### Screening crystals of space group C2 for a target degree of spin polarisation near the Fermi level

The target is a degree of spin polarisation near the Fermi level of 62 % ± 2 %. Among 11 crystals of space group C2, candidates are calculated one by one using PBEsol (VASP). Earlier calculations give the volume per atom of each candidate:

| candidate | volume per atom (Å³) |
|---|---|
| FeNi2Pd2Pt | 12.97 |
| CrSiPb | 18.64 |
| Fe2NCl | 12.57 |
| CoNi3Pd2 | 11.98 |
| Co3NiCu4 | 10.85 |
| Fe2Cu2Te3S | 21.15 |
| Fe5Ni3 | 10.90 |
| CoCu | 10.88 |
| Ga2NiSe2S2 | 20.99 |
| MnCrP8 | 14.55 |
| CrCdSi | 16.44 |

Previous results for crystals of space group C2 establish a tendency for the degree of spin polarisation near the Fermi level to be lower where the volume per atom is larger. The search makes use of this.

The first candidate, Fe2NCl, gives a degree of spin polarisation near the Fermi level of 41 %.

The last value lies below the target. Moving to a smaller volume per atom, Co3NiCu4 (10.85 Å³) is calculated, and 68 % is obtained.

From a linear fit to the last two results, the target corresponds to a volume per atom near 11.23 Å³. Fe5Ni3, at 10.90 Å³, is calculated next: 30 %.

The result is too low. Next is a crystal with a smaller volume per atom: CoCu, with 10.88 Å³. It gives 63 %.

This is the crystal that was sought, and the search ends.